### Looking for a target minimum direct gap among crystals that contain aluminium

Here's the question. We have 13 crystals that contain aluminium. Which one has a minimum direct gap of 2.06 eV, within 0.09 eV? We calculate the minimum direct gap with HSE06 in VASP, one candidate at a time. The structures weren't relaxed with the same method. That was done beforehand with r2SCAN.

We don't have to calculate the mean atomic mass. It's already known for every candidate:

\begin{tabular}{lrr}
\hline
candidate & structure & mean atomic mass (u) \\
\hline
Al4AgAu3O8 & Imm2 & 58.4 \\
GaAl3N4 & P3m1 & 25.8 \\
ScAlInN3 & P3m1 & 38.1 \\
Al2GaInSb4 & P3m1 & 90.7 \\
AlGa3TlAs5 & R3m & 81.5 \\
AlGa2InP4 & P-42m & 50.6 \\
Sc3Al2InN6 & Amm2 & 32.3 \\
Al2GaSb3 & I-4m2 & 81.5 \\
BeAl2SiP4 & I-42m & 26.9 \\
AlGaIn2Sb4 & Pmm2 & 101.7 \\
Al3B2As3P2 & R3m & 38.9 \\
AlIn4As5 & I-4m2 & 86.1 \\
Al3As2P & Cmc2\_1 & 43.6 \\
\hline
\end{tabular}

Earlier results for crystals that contain aluminium show a pattern. Those with a higher mean atomic mass mostly have a smaller minimum direct gap. We use that to pick the next candidate. First candidate: AlGaIn2Sb4. Result: 0.78 eV. That's below the target. We go for a lower mean atomic mass: AlGa3TlAs5, with 81.5 u. Result: 0.28 eV. The result for AlGa3TlAs5 moved away from the target. That goes against the rule of thumb. So the mean atomic mass isn't all that counts. We keep going. Since the result is too low, we moved to a lower mean atomic mass and calculated Al3B2As3P2 (38.9 u), obtaining 1.29 eV. Too low. So next we want a lower mean atomic mass. That's GaAl3N4, at 25.8 u. It gives 4.72 eV. A linear estimate from the last two results says: mean atomic mass near 36.0 u. The nearest candidate left is ScAlInN3, with 38.1 u. Result: 1.99 eV. So this is the crystal we were looking for.